# Search over biaxial strain in the (11-20) plane for a chosen mean nearest-neighbour distance of RhRu (R-3m)

This section looks for the biaxial strain in the (11-20) plane that gives RhRu (R-3m) a mean nearest-neighbour distance of 2.6693 Å, within 0.0020 Å. All runs use r2SCAN in GPAW. Calculations are available only at -2.25, -1.5, -0.75 and 0 %.

The first run is at 0 %. It gives 2.6809 Å.

A result that is too high calls for a change of setting. The change is chosen because stretching a crystal usually moves its atoms apart. −0.75 % is taken next. It yields 2.6688 Å.

This value is close enough to the target. The search is complete.